Target: a mean nearest-neighbour distance of 2.550 Å within 0.030 Å. Candidates: 11 crystals that contain niobium. Calculations: PBE, GPAW 26.7.0, one at a time. The mean atomic mass of each candidate is already known:

| candidate | structure | mean atomic mass (u) |
|---|---|---|
| HfNbSiC | P4/mmm | 78 |
| TaNbP2 | P-6 | 84 |
| Nb3Ge | Pm-3n | 88 |
| TaNb3Bi4 | Pmm2 | 162 |
| Nb4BPTe2 | P-3m1 | 84 |
| TiNbSi2 | Immm | 49 |
| Ta2NbVSi4 | Pmmm | 77 |
| ScNbSn2 | Pmn2_1 | 94 |
| NbN | wurtzite | 53 |
| TaNbV3Mn | R3m | 80 |
| NbVO4 | I-4m2 | 35 |

Earlier results for crystals that contain niobium show that those with a higher mean atomic mass mostly have a larger mean nearest-neighbour distance. This guides the choice among the candidates. The first candidate is NbN. Its mean nearest-neighbour distance: 1.979 Å. Below the target, so the choice moves to a higher mean atomic mass. ScNbSn2 (94 u) gives 2.839 Å. Linear estimate from the last two results: mean atomic mass about 80 u. Closest remaining candidate: TaNbV3Mn, at 80 u. Result: 2.614 Å. Estimate (straight line, last two results): mean atomic mass of 76 u. Remaining candidate closest to it: Ta2NbVSi4, 77 u. Result: 2.558 Å. The target is 2.550 Å, and this crystal meets it. Total: four runs.